Which of 13 crystals that contain tellurium has an effective hole mass of 1.33 mₑ, within 0.05 mₑ? We calculate the effective hole mass with PBE in GPAW 26.7.0, one candidate at a time. Earlier calculations give us a starting point: the band gap of each candidate, shown in the table below.

| candidate | band gap (eV) |
|---|---|
| Cd5Pb3Te8 (Cm) | 0.96 |
| In2CdTe2Se2 (C2) | 0.72 |
| Cd6TeSeS4 (C222) | 0.67 |
| Ga2HgTe4 (I-4) | 0.71 |
| Mg2Zn2TeSeS2 (Pm) | 1.05 |
| MgZn2CdTe4 (Pm) | 0.97 |
| Zn3CdTe4 (Amm2) | 0.83 |
| Mg3Te2Se (C222) | 1.18 |
| Al2TeO6 (P4_2/mnm) | 1.98 |
| Cs2Ga2TeS3 (P1) | 2.48 |
| In2TeS (Fdd2) | 0.97 |
| HgPbTe2 (R3m) | 0.30 |
| SnPb4Te4Se (Imm2) | 0.42 |

For crystals that contain tellurium, earlier results point to a simple trend: the band gap and the effective hole mass tend to rise together, so a larger band gap mostly means a larger effective hole mass. That trend guides our choice.

The first candidate is Cd6TeSeS4, and its effective hole mass comes out at 0.22 mₑ. The value lies below the target, so we turn to Al2TeO6, whose band gap of 1.98 eV is larger. It comes out at 1.34 mₑ. That makes this crystal the one we wanted, and the search is done.